# A search among crystals that contain copper for a given maximum zone-centre phonon frequency without LO shift: progress report

The question is which of 13 crystals that contain copper has a maximum zone-centre phonon frequency without LO shift of 188 cm⁻¹, within 7 cm⁻¹. We calculate the maximum zone-centre phonon frequency without LO shift with PET-OMat-S in UPET 0.3.1, one candidate at a time. Previous calculations supply the mean nearest-neighbour distance of each candidate. They are summarised in the following table.

```
candidate   structure  mean nearest-neighbour distance (Å)
CuAg3          I4/mmm                                2.849
CoCu4Ag            Cm                                2.559
In7Ni4Cu3        P3m1                                2.707
Cu2GeTeS2        Imm2                                2.347
Cu6TeS5          P3m1                                2.271
Ni3Cu4           C2/m                                2.488
CuAuSn4Pb4         C2                                2.850
Cu2GeAsP         P4mm                                2.497
FeCuAuPt         Pmm2                                2.669
AlCu        CsCl type                                2.577
K2CuBr2Cl        P3m1                                2.956
CaCu2GeSe4      I-42m                                2.483
MgCu3HgS5         R3m                                2.312
```

For crystals that contain copper, previous results suggest that the mean nearest-neighbour distance and the maximum zone-centre phonon frequency without LO shift tend to move in opposite directions: a larger mean nearest-neighbour distance mostly means a lower maximum zone-centre phonon frequency without LO shift. The search makes use of this.

Our first calculation was for CaCu2GeSe4. Its maximum zone-centre phonon frequency without LO shift is 256 cm⁻¹. The result is above the target, which points to a crystal with a larger mean nearest-neighbour distance. Next is In7Ni4Cu3 (2.707 Å), giving 264 cm⁻¹. Here the rule of thumb fails. In7Ni4Cu3 moves away from the target, so more than the mean nearest-neighbour distance matters. Since the value is too high, we picked K2CuBr2Cl, which has a larger mean nearest-neighbour distance of 2.956 Å. The result is 185 cm⁻¹. We stop with K2CuBr2Cl, whose result of 185 cm⁻¹ is close enough to 188 cm⁻¹. It took three runs.